Calculations with PBEsol, run in VASP 6.6.1, are used to locate the biaxial strain in the (11-20) plane at which the mean nearest-neighbour distance of GaBP2 (P3m1) comes to 2.0769 Å, with a tolerance of 0.0020 Å. Calculations are available at -1.6, -0.8, 0, +0.8 and +1.6 % and at no other settings.

Starting at 0 % gives a value of 2.0952 Å. With the current result too high, the next step follows from the fact that stretching a crystal usually moves its atoms apart. That step is -1.6 %, and its value is 2.0763 Å. Since this falls within the tolerance, the search is complete. Exactly 2.0769 Å would, by interpolation, correspond to roughly -1.549 %.